Computational search for a given Young's modulus in crystals that contain lanthanum

The Young's modulus of 8 crystals that contain lanthanum is computed candidate by candidate at the PET-OMat-S level in UPET until a value of 169.5 GPa within 5.0 GPa is obtained. Below, the candidates are given with the volume per atom known from earlier calculations.

| candidate | volume per atom (Å³) |
|---|---|
| LaMgAlAu (F-43m) | 23.15 |
| La2Ga5In5Co (I-4m2) | 23.89 |
| La2AlGaO6 (P4/mmm) | 11.54 |
| LaCeAl2Sn2 (P-6m2) | 26.19 |
| La3LuS4 (Pm-3m) | 24.07 |
| Th2LaCd3Ir3 (Amm2) | 22.98 |
| La12AlGaAs2 (I4/mmm) | 29.47 |
| LaNi2Cu3 (Cmmm) | 15.04 |

Earlier results for crystals that contain lanthanum show that a larger volume per atom mostly goes with a lower Young's modulus, and this trend is used to guide the choice of candidates.

The first candidate, Th2LaCd3Ir3, yields a Young's modulus of 83.8 GPa. The value falls short of the target, so a candidate with a smaller volume per atom is chosen. For LaNi2Cu3 (15.04 Å³), 124.7 GPa is obtained. The result lies below the target, and the next candidate is therefore La2AlGaO6, whose volume per atom is smaller at 11.54 Å³. A value of 274.5 GPa is obtained. The wanted crystal could not be located among the candidates examined. It is inferred from the results and the governing rule that its volume per atom lies between 11.54 Å³ and 15.04 Å³, a range in which no untried candidate is found. Across the three runs performed, the closest value, 124.7 GPa, was computed for LaNi2Cu3.